Crystals of 5 elements screened for volume per atom

Among 16 crystals of 5 elements, I searched for one with a volume per atom of 11.5 Å³, within 0.7 Å³. The calculations used r2SCAN in VASP 6.6.1, one candidate per run. For all candidates, the mean atomic mass is known beforehand:

| candidate | structure | mean atomic mass (u) |
|---|---|---|
| K2HgSnTe2S2 | Fmm2 | 89.60 |
| BaWMoPbO8 | I-4 | 62.69 |
| Hg2GeSnAs3P | P1 | 106.03 |
| NiPd3Pt2SiGe2 | Pm | 104.61 |
| LaCu2BiSe2O2 | P4mm | 83.12 |
| SrCaHfSnO6 | Pmmm | 52.09 |
| BaSrTaSnO6 | P4/mmm | 62.06 |
| CdCu2SnSe2S2 | C2 | 72.53 |
| Sc3Al3GaB5N12 | P31m | 21.15 |
| Al4NiCuRhRu | Pmm2 | 54.27 |
| Nb3Ni3Si2GeSn | Pm | 70.23 |
| Mg3CdSi2Ge2N8 | P1 | 31.18 |
| Na4MgZnSi2O8 | P1 | 22.86 |
| Mg5Cd6HgTe6S6 | P31m | 81.44 |
| BaSrZrTiO6 | Pm | 46.00 |
| KNaTaNbO6 | F-43m | 43.19 |

Earlier results for crystals of 5 elements show that those with a higher mean atomic mass mostly have a larger volume per atom. I used that to choose among the candidates.

1. I started with Nb3Ni3Si2GeSn, which gives 15.6 Å³.
2. That is too high. So the next candidate has a lower mean atomic mass: Al4NiCuRhRu, at 54.27 u. It gives 12.8 Å³.
3. A straight line through the last two points suggests a mean atomic mass of about 46.86 u. So I took BaSrZrTiO6, at 46.00 u, the closest remaining match. That gives 13.6 Å³.
4. The rule of thumb doesn't hold for BaSrZrTiO6. Its result moved away from the target, so mean atomic mass is not the whole story. With the result too high, the search moves to KNaTaNbO6, whose mean atomic mass of 43.19 u is lower, and obtains 12.5 Å³.
5. Too high, so I picked Mg3CdSi2Ge2N8, whose mean atomic mass is lower at 31.18 u. Its result is 11.5 Å³.

That matches the target of 11.5 Å³. The search ends with this crystal, after five runs.